The task: find the strain along [001] under uniaxial stress at which ZrAl (P4/mmm) has a mean nearest-neighbour distance of 3.000 Å, within 0.001 Å. We use MACE-MPA-0 in MACE 0.3.16 for each run. Only a fixed set of settings can be run: -1.6, -0.8, 0, +0.8 and +1.6 %.

The first run, at +1.6 %, gives 3.008 Å. The last value was too high. Since stretching a crystal usually moves its atoms apart, the right move is toward 0 %. The result there is 2.993 Å. A straight line through the last two points meets the target at roughly +0.75 %. So we try +0.8 % next. The result is 3.000 Å. This is close enough to the target of 3.000 Å, and we stop after three runs.

For reference, the table collects every run described so far. They appear in the order they were made.

| strain (%) | mean nearest-neighbour distance (Å) |
|---|---|
| 1.6 | 3.008 |
| 0 | 2.993 |
| 0.8 | 3.000 |